The lattice parameter a of SiGe2 (C2/m) depends on the share of Si replaced by Al, and MACE-MPA-0 runs in MACE 0.3.16 are used to find where it reaches 13.2534 Å, within 0.0050 Å. Calculations can be performed at 0, 8.33, 12.5 and 25 % only.

The search starts at 25 %, where the result is 13.3035 Å. With the first run at an end of the range and its value too high, only one direction is left to explore. The workflow continues with 12.5 %: 13.2553 Å. The result matches the target 13.2534 Å within the tolerance, so no further runs are needed.